### Which share of Cl replaced by Br gives Cs2NaLaCl6 (Fm-3m) the wanted density

At which share of Cl replaced by Br does the density of Cs2NaLaCl6 (Fm-3m) reach 3.275 g/cm³, within 0.040 g/cm³? This is answered with PBEsol calculations in VASP 6.6.1. The accessible settings are limited to 0, 33.3, 66.7, 83.3 and 100 %, and no intermediate values can be run.

The first run, at 100 %, gives 3.990 g/cm³. With the first run at the end of the available range and its result too high, all remaining candidates lie on one side. 83.3 % is tried next and gives 3.886 g/cm³. Since the last step was too small, the next run goes further, to 66.7 %, and gives 3.775 g/cm³. A run further on, at 0 %, follows because the last step went the right way but stopped short. It gives 3.279 g/cm³. That result lies within the tolerance, so the search stops here after four runs.